# Biaxial strain in the (001) plane as a control on the volume per atom of Sc2GeTe2Se2 (I-4m2)

Which biaxial strain in the (001) plane gives Sc2GeTe2Se2 (I-4m2) a volume per atom of 27.03 Å³, within 0.08 Å³, is the question here, and calculations with PBE in GPAW settle it. Only the settings -1.6, -0.8, 0, +0.8 and +1.6 % enter the calculations, so the answer must come from among them.

The search starts at -0.8 %, where the result is 26.31 Å³. The current result is too low, and stretching a crystal usually gives it more volume. The next run therefore uses 0 % and yields 26.69 Å³. A linear estimate places the target at about +0.72 %. Taking the nearest available setting, +0.8 %, we obtain 27.07 Å³. This meets the target of 27.03 Å³ within the tolerance, so no further runs are needed.